Fe5Ni (Cmmm): adjusting biaxial strain in the (001) plane to reach a wanted volume per atom

At what biaxial strain in the (001) plane does the volume per atom of Fe5Ni (Cmmm) come to 11.32 Å³, within 0.02 Å³? Calculations with EAM in LAMMPS will settle this. We should keep in mind that runs can only be made at the following settings: -1.5, -0.75, 0, +0.75 and +1.5 %.

Starting at +0.75 %, we find 11.43 Å³. The value so far is too high. Since stretching a crystal usually gives it more volume, the next setting should lie on the side this indicates, and so we take 0 %, which gives 11.33 Å³. This is within the tolerance, and the search is complete after two runs.